## Search for a given maximum zone-centre phonon frequency without LO shift among crystals of space group R3m that contain bromine

Among 8 crystals of space group R3m that contain bromine, one is sought whose maximum zone-centre phonon frequency without LO shift equals 206.06 cm⁻¹, to within 6.00 cm⁻¹. Candidates are calculated one after another with PBE+D3(BJ), using the unnamed code. Previous calculations have established the mean nearest-neighbour distance of each candidate, and these values are summarized in the table.

| candidate | mean nearest-neighbour distance (Å) |
|---|---|
| Cd2AsBr | 2.6391 |
| Zn2AsBr | 2.4402 |
| ZnCuAsBr | 2.4180 |
| Zn2SbBr | 2.5996 |
| Zn2BiBr | 2.6774 |
| Hg2AsBr | 2.6601 |
| Zn2PBr | 2.3604 |
| Hg2BrN | 2.3468 |

For crystals of space group R3m that contain bromine, the maximum zone-centre phonon frequency without LO shift has been found in most cases to decrease as the mean nearest-neighbour distance increases, which informs the selection of the next candidate.

The first candidate is Zn2SbBr, and its maximum zone-centre phonon frequency without LO shift comes out at 224.42 cm⁻¹.

The value lies above the target. The next candidate is therefore Cd2AsBr, with a larger mean nearest-neighbour distance of 2.6391 Å, and its calculation yields 207.56 cm⁻¹.

This crystal thus satisfies the condition of the search, which ends here.